The question here is at which share of Ag replaced by Au the mean nearest-neighbour distance of YMgAg (P-62m) reaches 2.872 Å, within 0.003 Å. We answer it with r2SCAN calculations in the unnamed plane-wave code. Runs can only be done at the following settings: 0, 33.3, 66.7 and 100 %.

Our first run is at 0 %, with a result of 2.922 Å. With the first run at one end of the range and its value too high, the remaining choices all lie on one side. Running 66.7 % gives 2.880 Å. Right direction, but still short of the target. We continue to 100 % and get 2.870 Å. The target of 2.872 Å is met within the tolerance, and the search ends here.